### Which of the crystals of four elements reaches the wanted band gap

Task: among 11 crystals of four elements, find one whose band gap is 4.427 eV, within 0.200 eV. The band gap comes from PBEsol calculations in Quantum ESPRESSO 7.5, done one at a time. The structures were relaxed with a different method, PBE, before these calculations. The known mean atomic masses of the candidates are listed below.

| candidate | mean atomic mass (u) |
|---|---|
| Sc2GaInO6 (Cm) | 37 |
| HfSi2SnO8 (P-4) | 40 |
| KAlMo2O8 (P-3m1) | 32 |
| B3SbAsP (P3m1) | 43 |
| Sr2VMnO6 (P4/mmm) | 38 |
| Sr3Fe2CuO6 (P4/mmm) | 45 |
| CaMgZnN2 (P2/c) | 32 |
| MgGeSn2O6 (R3) | 43 |
| TaNbMoP3 (R3) | 77 |
| YScSi2O7 (C2/m) | 27 |
| Hf3CoRu2As3 (Amm2) | 113 |

For crystals of four elements, earlier results show that the band gap is mostly smaller where the mean atomic mass is higher. This helps in choosing which candidate to try.

The first calculation, for B3SbAsP, gives 0.455 eV. Since the value is too low, YScSi2O7 is chosen next for its lower mean atomic mass, 27 u. It gives 4.492 eV. This crystal meets the target, which ends the search after two runs.